For HfIn2GeO7 (Cm), the biaxial strain in the (001) plane is adjusted until the band gap comes to 4.248 eV, within 0.020 eV. The band gap is calculated with HSE06@PBE in GPAW. The crystal structures were relaxed with PBEsol before these calculations. Runs are available only at -3, -1.5, 0, +1.5 and +3 %.

Starting at 0 %, the calculation gives 4.137 eV.

This is below the target. A second run at -3 % is needed to see the trend. It gives 4.255 eV.

No further runs are needed. The tolerance is met.

The runs, interpolated, reach exactly 4.248 eV at about -2.82 %.